**Screening crystals of the WC type for a target minimum optical phonon frequency**

The target is a minimum optical phonon frequency of 121.4 cm⁻¹, within 10.0 cm⁻¹, among 10 crystals of the WC type. The minimum optical phonon frequency is obtained for one candidate at a time from CHGNet 0.3.0 calculations in the chgnet package.

The volume per atom of each candidate is known from earlier calculations and is listed below.

```json
[
  {"candidate": "LiMg", "volume per atom (Å³)": 21.169},
  {"candidate": "WP", "volume per atom (Å³)": 14.448},
  {"candidate": "InHg", "volume per atom (Å³)": 27.388},
  {"candidate": "TaN", "volume per atom (Å³)": 10.915},
  {"candidate": "WC", "volume per atom (Å³)": 10.615},
  {"candidate": "WN", "volume per atom (Å³)": 10.402},
  {"candidate": "NbN", "volume per atom (Å³)": 11.115},
  {"candidate": "MgIn", "volume per atom (Å³)": 23.971},
  {"candidate": "IrRu", "volume per atom (Å³)": 14.203},
  {"candidate": "VN", "volume per atom (Å³)": 8.614}
]
```

Among crystals of the WC type, a larger volume per atom has mostly gone with a lower minimum optical phonon frequency in earlier results, and the search makes use of this. The first candidate is NbN, whose minimum optical phonon frequency comes out as 433.4 cm⁻¹. With the value too high, InHg is chosen next for its larger volume per atom of 27.388 Å³. Its result is 19.7 cm⁻¹. A straight line through the last two results puts the target at a volume per atom of about 23.388 Å³. MgIn comes nearest among those left, at 23.971 Å³. It gives 60.2 cm⁻¹. This is too low, so a crystal with a smaller volume per atom is taken next: LiMg, whose volume per atom is 21.169 Å³. It gives 126.5 cm⁻¹. The result matches the target of 121.4 cm⁻¹, so this is the crystal that was looked for.